Aim of this experiment: find the biaxial strain in the (10-10) plane that brings the density of Mg2Sn2As3 (R3m) to 5.255 g/cm³ (tolerance 0.010 g/cm³). Method: PBE, as implemented in the unnamed plane-wave code. Keep in mind that calculations are possible at -3, -2, -1 and 0 % and at no other settings.

The starting point is 0 %, with a result of 5.051 g/cm³. Known from physics: stretching a crystal usually lowers its density. With the current value too low, the search moves to −2 % and obtains 5.183 g/cm³. A straight line through the two latest points gives about −3.1 %. We run the nearest available setting, −3 %, and get 5.248 g/cm³. This lies within the tolerance around the target of 5.255 g/cm³, so the search ends after three runs.